This entry follows a search among 10 copper-doped crystals for a substitution energy of 2.6 eV, to within 0.1 eV. Each candidate was calculated in turn with PET-OMat-S+D3(BJ) in UPET 0.3.1.

For reference, here is the distance to the site's neighbours of every candidate, taken from previous calculations.

```
candidate	crystal structure	defect	mean distance to neighbours (Å)
MgZnGeO4	Imma	Cu-doped, cell of 28 atoms	2.09
BeI2	Ibam	Cu-doped, cell of 30 atoms	2.59
CdCl2	P-4m2	Cu-doped, cell of 24 atoms	2.27
Na3AgO	Pm-3m	Cu-doped, cell of 35 atoms	3.20
MgZnH4O4	C2/m	Cu-doped, cell of 40 atoms	2.13
ZrPtSi	Pnma	Cu-doped, cell of 24 atoms	2.45
MgZn2S3	R3m	Cu-doped, cell of 24 atoms	2.31
SiSe2	Ibam	Cu-doped, cell of 36 atoms	2.36
TiPtGe	half-Heusler	Cu-doped, cell of 24 atoms	2.50
ScZnAlO4	R3m	Cu-doped, cell of 28 atoms	1.98
```

Earlier data on copper-doped crystals point the way here. Those with a larger distance to the site's neighbours mostly show a lower substitution energy.

The search begins with Cu-doped BeI2, which gives 1.5 eV. That is too low, so a crystal with a smaller distance to the site's neighbours comes next: Cu-doped CdCl2, with a distance to the site's neighbours of 2.27 Å. It gives 2.2 eV. A straight line through the last two results puts the target at a distance to the site's neighbours of about 2.09 Å. Of the crystals left, Cu-doped MgZnGeO4 comes nearest (2.09 Å), and it gives 2.2 eV. Below the target, so the search turns to a smaller distance to the site's neighbours. For Cu-doped ScZnAlO4, with a distance to the site's neighbours of 1.98 Å, the result is 2.7 eV. So this is the crystal we were after, and no further candidates need checking.